The task is to find which of 13 crystals of space group I4/mcm has a minimum optical phonon frequency of 149.45 cm⁻¹, within 4.00 cm⁻¹. The minimum optical phonon frequency is calculated for one candidate at a time with PET-OMat-S in UPET 0.3.1. Earlier calculations give the bulk modulus of each candidate, listed below.

| candidate | bulk modulus (GPa) |
|---|---|
| Mg2Ni | 60.83 |
| KPb2Br5 | 13.37 |
| Fe5GeB2 | 171.03 |
| Th2Zn | 67.16 |
| Fe5SnB2 | 151.34 |
| La3In4Cl | 49.81 |
| Al3Mo5 | 185.07 |
| CuSi2 | 105.12 |
| In2Ni | 57.19 |
| Mn2P | 123.80 |
| Ta2Ir | 234.12 |
| CoMo2 | 242.87 |
| VMo4Si2Ge | 218.72 |

In crystals of space group I4/mcm, the minimum optical phonon frequency is mostly higher when the bulk modulus is higher, as earlier results show. The search uses this trend to pick candidates.

1. The search starts with La3In4Cl, which gives 51.78 cm⁻¹.
2. Since the value is below the target, a crystal with a higher bulk modulus is chosen next. This is VMo4Si2Ge, at 218.72 GPa, and it gives 119.20 cm⁻¹.
3. With the value too low, CoMo2 follows, with a higher bulk modulus of 242.87 GPa. It yields 151.13 cm⁻¹.

That is within the tolerance, which ends the search with this crystal.